Finding a crystal with a set density among crystals that contain aluminium

Question: which of 10 crystals that contain aluminium reaches a density of 5.6 g/cm³, within 0.2 g/cm³? I compute candidates one by one using r2SCAN in the unnamed plane-wave code. Known values of the mean atomic mass for the candidates:

```
candidate   structure  mean atomic mass (u)
TaAl2W         P4/mmm                 104.7
MgAlAu2      P6_3/mmc                 111.3
Zn3Al      Cu3Au type                  55.8
Al2CuPt          P3m1                  78.1
TiTaVAl5       P4/mmm                  51.8
AlCu2Ru         F-43m                  63.8
Al3Ru4Mo       I4/mmm                  72.6
AlCuAg           I4mm                  66.1
Al8NiAg7        Pm-3m                  64.4
AlFeAu2O4        R-3m                  67.6
```

Earlier results for crystals that contain aluminium show that those with a higher mean atomic mass mostly have a higher density. I use this to guide the choice. Starting with MgAlAu2, I obtain 10.4 g/cm³. Too high. I pick Zn3Al, with a lower mean atomic mass of 55.8 u, and get 6.2 g/cm³. The result is above the target. Next is TiTaVAl5, whose mean atomic mass is lower at 51.8 u. It gives 5.6 g/cm³. This crystal fits the requirement. Search complete.